**Dependence of the strain normal to the plane of ZrHf2TiSi4 (Pm) on the biaxial strain in the (010) plane**

A search was made for the biaxial strain in the (010) plane at which the strain normal to the plane of ZrHf2TiSi4 (Pm) equals 0.7 % to within 0.1 %, using PET-OMAD-S as implemented in UPET. Calculations are available only at -1.6, -0.8, +0.8 and +1.6 %, so the search is confined to these settings.

At +0.8 %, the initial run yields −0.7 %. It is known that a crystal that is stretched in a plane usually gets thinner across it. As the result so far was too low, the search continued with −0.8 %, yielding 0.6 %. That result falls within the tolerance, which brought the search to an end.